### Searching crystals of space group Pca2_1 for a target lattice parameter c

Which of these 13 crystals of space group Pca2_1 comes to a lattice parameter c of 5.07 Å, within 0.08 Å? Each is calculated in turn with r2SCAN using VASP 6.6.1.

The mean atomic mass of each candidate is already known and listed below.

```
candidate  mean atomic mass (u)
TiSe2                      68.6
CoAsS                      55.3
PdSnS                      85.7
HfSe2                     112.1
ZrSe2                      83.1
ZrO2                       41.1
CdHgS2                     94.3
PdPtTe4                   135.3
GaAlN2                     31.2
ZrS2                       51.8
PdPtS4                     71.6
ScAlN2                     25.0
BeSiN2                     16.3
```

Among crystals of space group Pca2_1, a higher mean atomic mass has mostly gone with a larger lattice parameter c in earlier results, and the search uses this.

1. The first candidate is CdHgS2, with a lattice parameter c of 6.82 Å.
2. Too high. The next candidate should have a lower mean atomic mass, so we take ScAlN2 (25.0 u). Its result is 4.76 Å.
3. A straight line through the last two results puts the target at a mean atomic mass of about 35.4 u. Of the remaining candidates, GaAlN2 comes nearest, with 31.2 u, and it gives 5.09 Å.

The result for GaAlN2, 5.09 Å, meets the target of 5.07 Å after three runs.